# Search among crystals of four elements for a given effective hole mass

We search 11 crystals of four elements for an effective hole mass of 0.350 mₑ, within 0.050 mₑ. One candidate is calculated at a time, with RPBE in GPAW 26.7.0. The crystal structures were relaxed with PBE before these calculations.

Earlier calculations provide the minimum direct gap for all candidates, as listed here.

| candidate | structure | minimum direct gap (eV) |
|---|---|---|
| Si2GeSnO8 | Pmmm | 1.598 |
| Mg2TiSiO6 | R3 | 3.500 |
| Na3BiSbCl9 | P3m1 | 2.830 |
| Al2GaAsP2 | Cm | 1.682 |
| Ga3In4BN8 | Pm | 0.360 |
| Mg2SiGeO6 | R3 | 4.664 |
| LuAlBi2O6 | R3 | 3.224 |
| TiMoBi2O8 | C2 | 1.726 |
| CsGaTeSe | Fmmm | 1.876 |
| Al2In4AsP5 | Pm | 0.916 |
| CsInTeSe | Fmmm | 1.672 |

In earlier results for crystals of four elements, the minimum direct gap and the effective hole mass mostly rise together. A larger minimum direct gap points to a larger effective hole mass. This guides the search.

The first candidate is CsGaTeSe. Its effective hole mass comes out as 0.568 mₑ.

This is too high. So a crystal with a smaller minimum direct gap is next: Si2GeSnO8, with 1.598 eV. It gives 1.580 mₑ.

The result for Si2GeSnO8 does not follow the rule of thumb. So minimum direct gap does not explain everything. The search continues. Since the value is too high, the next candidate is Ga3In4BN8, with a smaller minimum direct gap of 0.360 eV. Its result is 0.164 mₑ.

A straight line through the last two results points to a minimum direct gap of about 0.523 eV. So Al2In4AsP5, with 0.916 eV, is next. This gives 0.380 mₑ.

The search is complete. This is the crystal it was looking for.